# Screening of crystals that contain niobium for a target transverse speed of sound

It is to be found which of 12 crystals that contain niobium reaches a transverse speed of sound of 3.547 km/s to within 0.060 km/s. For this, PET-MAD-S 1.6 calculations in UPET are run on one candidate at a time.

The volume per atom of each candidate, as known from earlier calculations, is listed in the following table.

| candidate | volume per atom (Å³) |
|---|---|
| Ta2NbWO8 (P2/m) | 11.57 |
| TaNb2CN2 (P-6m2) | 11.10 |
| TiNbCN (C2/m) | 10.52 |
| TiNbRu2O8 (P2/m) | 10.82 |
| HfTa2NbC4 (Cm) | 11.42 |
| Zr2TiNbN4 (C2/m) | 11.15 |
| Nb3CN2 (C2/m) | 11.00 |
| TiNbN2 (P-3m1) | 10.09 |
| HfNb2C (P6_3/mmc) | 16.15 |
| ZrNb3N4 (R-3m) | 11.13 |
| LiNbO3 (R3c) | 10.54 |
| TaNb5AsP5 (Cm) | 16.19 |

Earlier results for crystals that contain niobium show that those with a larger volume per atom mostly have a lower transverse speed of sound. This trend is used to guide the choice of candidates.

A first calculation was made for LiNbO3, giving 3.667 km/s. That is too high, so the next candidate should have a larger volume per atom: TiNbRu2O8, with a volume per atom of 10.82 Å³. It gives 3.729 km/s. Contrary to the rule of thumb, TiNbRu2O8 gave a value further from the target, which shows that the volume per atom does not decide the matter alone. The search was then continued. Since the result was too high, HfTa2NbC4 was chosen next for its larger volume per atom of 11.42 Å³. A value of 3.568 km/s was obtained. The target of 3.547 km/s is met by this crystal, so the search is ended here.